Screening crystals of space group Cmmm for a target shear modulus

This brief searches 14 crystals of space group Cmmm for a shear modulus of 135 GPa within 4 GPa. Candidates are calculated one by one with PET-OMat-S in UPET.

Below is the volume per atom of each candidate, taken from earlier calculations.

```
candidate,volume per atom (Å³)
GaIn3,25.28
MnNi2Pt,12.76
Al5Co2Ru3,12.85
CrWSi4,12.92
TaNb3O8,12.23
Y2AlGaPd8,17.77
YAl3N4,10.10
Ti2AlGa,15.98
Fe2Ni9Pt,11.39
Mg3PbSe2S2,21.94
NbAl3C4,10.24
Co2IrSn3,18.22
ZrCr3N4,9.81
ZrCoH2,8.81
```

Earlier results for crystals of space group Cmmm show that those with a larger volume per atom mostly have a lower shear modulus, which guides the choice.

1. Starting with Co2IrSn3, the calculated shear modulus is 65 GPa.
2. That is too low. The next candidate has a smaller volume per atom: YAl3N4 (10.10 Å³), which gives 134 GPa.

That matches the target of 135 GPa within the tolerance, so this is the crystal looked for, found after two runs.